### Matching a target minimum direct gap within crystals that contain gallium

Using PBE+D3 in SIESTA, we calculate the minimum direct gap of 14 crystals that contain gallium one by one until one comes within 0.100 eV of 1.655 eV. The structures used here come from an earlier relaxation with PBE.

Known mean atomic mass of the candidates:

```
candidate	mean atomic mass (u)
Al5GaIn2N8 (P3m1)	34.1
BaLiGaF6 (P-31c)	36.4
LuAl2GaO6 (R3)	39.5
Al2GaP3 (I-4m2)	36.1
GaIn2P3 (I-4m2)	65.4
AlGa4P5 (I-4)	46.1
AlGaO3 (C2/m)	28.9
Al3GaIn2N6 (Cm)	38.7
GaP (zinc blende)	50.3
RbGa3 (I-4m2)	73.7
Na2LiGaAs2 (Cmce)	45.4
Al2Ga3InN6 (P-4m2)	38.5
GaAlP2 (Pmc2_1)	39.7
AlGaO3 (R3c)	28.9
```

Earlier results for crystals that contain gallium show that those with a higher mean atomic mass mostly have a smaller minimum direct gap. We use that to pick the next candidate.

1. Starting with AlGaO3 (C2/m), we get 3.018 eV.
2. To bring the value down, we choose a crystal with a higher mean atomic mass, namely GaAlP2 (39.7 u). The result is 1.649 eV.

The result falls inside the tolerance, so this crystal is the one we were after.